### A target band gap among crystals that contain nitrogen

We searched 12 crystals that contain nitrogen for a band gap of 3.55 eV (tolerance 0.09 eV), calculating one candidate after another with WC in GPAW. Before the calculations, the structures were relaxed using r2SCAN.

The mean atomic mass is already known for each candidate:

```
candidate    structure  mean atomic mass (u)
Zr2CrMo5N8        P2/m                 51.64
AlIn2N3           Imm2                 49.77
NbNO              C2/m                 40.97
InB2PN2           P3m1                 32.57
Y2Sc4AlGaN8         P1                 35.40
Ba2VSbN4          P4mm                 62.92
Si3Ge3N8          P31c                 29.59
AlGa5N6             R3                 38.30
YSc2GaN4            Cm                 38.07
ZrW4N5            I4/m                 89.66
AlGa3InN5           Cm                 42.10
Cd4Si3GeN8          P1                 44.91
```

For crystals that contain nitrogen, earlier results show that a higher mean atomic mass mostly goes with a smaller band gap. The choice of candidate follows this.

The first candidate is Y2Sc4AlGaN8, with a band gap of 0.49 eV. Since the value falls short, we chose Si3Ge3N8, with a lower mean atomic mass of 29.59 u, and obtained 3.59 eV. This is the crystal sought, so the search ends here.